The question is at which share of Si replaced by Ge the Young's modulus of Si (I4/mmm) reaches 114.4 GPa, within 1.0 GPa. I answered it with r2SCAN calculations in GPAW 26.7.0. You can't pick an arbitrary value here. Runs are possible only at 0, 37.5, 62.5 and 87.5 %.

Starting at 0 %, the run gives 127.1 GPa. Too high on the first try, and that try was already at one end of the range. So the remaining candidates all lie on one side, and the next run uses 37.5 %, giving 121.0 GPa.

Drawing a straight line through the last two points puts the target near 78 %. The closest setting I can use is 87.5 %, and it gives 102.6 GPa. From the last two results, a straight line hits the target at roughly 55 %. The nearest setting, 62.5 %, gives 114.5 GPa. That is within the tolerance, so the search stops here.